How to tune the ionisation energy of Ga4SbAs2P (Cm) through the thickness of a film with (010) faces

Our goal is an ionisation energy of 4.876 eV for Ga4SbAs2P (Cm), within 0.010 eV, and the setting we can change is the thickness of a film with (010) faces. We find it by running PBE calculations in VASP 6.6.1. Only the following settings are open to us for calculations: 4.1, 6.2, 8.2 and 10.3 Å. Any answer must come from one of these.

The first run, at 4.1 Å, gives 5.175 eV. With 8.2 Å, the next run gives 4.923 eV. We chose this setting because the first run, made at one end of the range, gave a value that was too high, which leaves only the settings on one side. We are closer now, though not yet there. Continuing the same way to 10.3 Å gives 4.882 eV. We have reached 4.876 eV within the tolerance, and the search ends here.